Finding the biaxial strain in the (001) plane that gives W2Mo2TeSe7 (Pm) a chosen density

At which biaxial strain in the (001) plane does the density of W2Mo2TeSe7 (Pm) come to 8.605 g/cm³? The tolerance is 0.030 g/cm³. To answer this, I ran PBE+D3(BJ) calculations in VASP. The calculations can only be done at -2, -1, 0, +1 and +2 %.

I started at 0 %. This gives 8.422 g/cm³.

So far the result is too low. Since stretching a crystal usually lowers its density, the next setting should be -1 %. The run with -1 % gives 8.557 g/cm³.

The last step was in the right direction. More of the same change is needed. The run at -2 % gives 8.695 g/cm³.

Between -2 % and -1 % there is no further setting. The target of 8.605 g/cm³ lies between their two results. Still, both are outside the tolerance. Of the two, -1 % comes closest with 8.557 g/cm³. A linear estimate gives about -1.3 % for the target.

The runs described so far are listed below. The first run is at the top.

<table>
<tr><th>strain (%)</th><th>density (g/cm³)</th></tr>
<tr><td>0</td><td>8.422</td></tr>
<tr><td>-1</td><td>8.557</td></tr>
<tr><td>-2</td><td>8.695</td></tr>
</table>